## Selecting crystals that contain arsenic by their density

Among 13 crystals that contain arsenic, we searched for one with a density of 4.212 g/cm³ to within 0.060 g/cm³. Each candidate was calculated in turn with PET-OMAD-S+D3(BJ) as implemented in UPET 0.3.1.

The following table lists the mean atomic mass, which is known for every candidate.

```
candidate	structure	mean atomic mass (u)
Al3GaSb2As2	Pm	68.0
AlGa2As2N	I-4m2	55.0
Al3GaIn2Sb2As4	C2	77.0
In6SbAs2P3	P31m	87.8
GaAl3As4	P-43m	56.3
AlGa3AsP3	R3m	50.5
Al5GaAs2P4	Cm	39.9
Al4Sb3As	Pmm2	68.5
ZrRhAs	half-Heusler	89.7
Ga3AsP2	Imm2	57.7
AlIn2As3	I-4m2	80.2
Al4In2As3P3	Cm	54.6
Ga6As5P	P3m1	68.7
```

Among crystals that contain arsenic, a higher mean atomic mass mostly goes with a higher density, according to earlier results. We use this to guide the search.

The first calculation, for Al4Sb3As, gave 4.281 g/cm³. To lower the result, the next candidate needed a lower mean atomic mass. Al3GaSb2As2, with 68.0 u, gave 4.538 g/cm³. The value for Al3GaSb2As2 moved away from the target, which the rule of thumb did not predict. Other factors besides the mean atomic mass are involved. Since the value was above the target, we chose a crystal with a lower mean atomic mass. The choice was GaAl3As4, at 56.3 u, which gave 4.210 g/cm³. It is therefore the crystal that was looked for. The search required three runs.